The search concerns MoSnSe2S2 (P-6m2) and asks which biaxial strain in the (0001) plane brings its density to 5.497 g/cm³, within 0.010 g/cm³. The answer is obtained from rev-vdW-DF2 calculations in VASP. Calculations are available only at 0, +1, +2 and +3 %.

The search begins at 0 %, where the result is 5.661 g/cm³. The value obtained so far is too high. Since stretching a crystal usually lowers its density, the next setting is +2 %, which gives 5.497 g/cm³. This lies within the tolerance, and no further runs are required.